We want the biaxial strain in the (110) plane at which the minimum optical phonon frequency of AlAgSe2 (I-42d) reaches 30.14 cm⁻¹, within 0.30 cm⁻¹. PBE calculations in VASP answer this. Our data set gives results at -3, -1.5, 0, +1.5 and +3 % only.

At 0 % the calculation gives 29.06 cm⁻¹. Too low. To find the direction we need a second point. At +1.5 % the result is 29.18 cm⁻¹. The change helps, but too little. The next run goes further, to +3 %, and yields 29.95 cm⁻¹. The result is within the tolerance, so no further run is needed.